## The density of states near the Fermi level of crystals of space group I-4m2 that contain carbon and the choice of one crystal to match a target

We searched among 10 crystals of space group I-4m2 that contain carbon for one with a density of states near the Fermi level of 0.199 states/eV per atom, within 0.020 states/eV per atom, calculating the density of states near the Fermi level of one candidate at a time with PBEsol in Quantum ESPRESSO.

Before the search, we gathered the volume per atom of each candidate from earlier calculations:

| candidate | volume per atom (Å³) |
|---|---|
| NbWCN | 10.406 |
| Mo2BC | 9.858 |
| VMoC | 11.582 |
| Si4C | 15.599 |
| Si5C | 16.324 |
| WMoC | 12.117 |
| Si4Ge2SnC3 | 15.164 |
| SiC | 10.536 |
| Si3GeC2 | 13.085 |
| Si5GeC4 | 11.905 |

Among crystals of space group I-4m2 that contain carbon, earlier results showed that the density of states near the Fermi level was mostly lower where the volume per atom was larger. The search followed this trend. The first candidate was Si4Ge2SnC3, whose density of states near the Fermi level came out as 0.144 states/eV per atom. Since the value was below the target, the search moved to a smaller volume per atom with Si3GeC2, at 13.085 Å³, which gave 0.197 states/eV per atom. This crystal fell within the tolerance, so the search was complete after two runs.